This section searches 11 films that contain tantalum for one with a surface energy of 1.855 J/m², to within 0.080 J/m². Candidates are calculated one at a time with r2SCAN in the unnamed code. For each candidate, the mean nearest-neighbour distance is already known from earlier calculations. These values are listed below.

| candidate | crystal structure | film | mean nearest-neighbour distance (Å) |
|---|---|---|---|
| TaW3Mo(010) | Fmm2 | 4.5 Å | 2.60 |
| HfTaNbC3(010) | Imm2 | 4.5 Å | 2.16 |
| Ta2C(001) | Fd-3m | 8.8 Å | 2.15 |
| ZrTa2N3(10-10) | P-62m | 13.7 Å | 2.09 |
| Ta6Nb(10-11) | R-3 | 8.2 Å | 2.72 |
| YTaO4(110) | C2/c | 9.5 Å | 1.95 |
| Hf2Ta3C5(010) | Immm | 9.0 Å | 2.17 |
| Ta6C2N(11-20) | P312 | 8.1 Å | 2.10 |
| TaAlO4(010) | Pbcn | 5.6 Å | 1.80 |
| TaBO4(110) | I4_1/amd | 13.2 Å | 1.57 |
| MgTaNbO6(100) | P-42_1m | 7.1 Å | 1.91 |

Among films that contain tantalum, earlier results show that those with a larger mean nearest-neighbour distance mostly also have a higher surface energy. This trend guided the choice of candidates. The first calculation is made for ZrTa2N3(10-10) and gives 3.017 J/m². Since the result lies above the target, the next candidate should have a smaller mean nearest-neighbour distance. This is TaBO4(110), with 1.57 Å, and its calculation gives 1.803 J/m². With this result the search is complete: this crystal is the one that was looked for, and it took two runs to find it.